Searching films that contain arsenic for a wanted band gap

Our candidates are 10 films that contain arsenic. The goal is a band gap of 1.621 eV, within 0.070 eV. Each calculation uses PBEsol in GPAW 26.7.0 and covers one crystal. We already know the mean nearest-neighbour distance of each candidate from earlier calculations:

| candidate | crystal structure | film | mean nearest-neighbour distance (Å) |
|---|---|---|---|
| RbZrFeAs2(100) | I-4m2 | 8.4 Å | 2.660 |
| InAs(001) | rock salt | 8.5 Å | 2.787 |
| Ga4As3P(010) | Cm | 4.0 Å | 2.371 |
| NaBeAs(11-20) | P6_3/mmc | 3.8 Å | 2.312 |
| CdSnAs2(11-20) | R-3m | 4.0 Å | 2.521 |
| GaNi2As(100) | Pmn2_1 | 3.4 Å | 2.330 |
| AlGa2As3(11-20) | P3m1 | 6.0 Å | 2.454 |
| Mn2BiAs(11-20) | P-6m2 | 5.7 Å | 2.528 |
| ZrCuSiAs(100) | P4/nmm | 3.6 Å | 2.454 |
| GaInBAs3(11-20) | P3m1 | 3.9 Å | 2.242 |

Earlier results for films that contain arsenic show that those with a larger mean nearest-neighbour distance mostly have a smaller band gap. We use this to guide the choice.

First up is CdSnAs2(11-20), with a band gap of 1.123 eV. This is too low, so we go to a crystal with a smaller mean nearest-neighbour distance. That is Ga4As3P(010), with 2.371 Å. Its result is 1.635 eV. That is close enough to 1.621 eV. This crystal is the one we wanted.